This search aims to find the pressure at which MgZn3Cd2O6 (Cm) attains a mean nearest-neighbour distance of 1.9466 Å, to within 0.0030 Å, using r2SCAN calculations in VASP 6.6.1. Because the runs could be performed only at 0, 5, 10 and 15 GPa, the search for the wanted value is restricted to these settings.

The first run, at 0 GPa, gives 2.0088 Å.

The value so far was too high. Because pressure usually brings the atoms closer together, the next run used 10 GPa, which gave 1.9647 Å.

A linear estimate from the last two runs points to about 14.1 GPa, so we run at 15 GPa, the closest available setting, and obtain 1.9461 Å.

The result falls within the tolerance, which ends the search after three runs.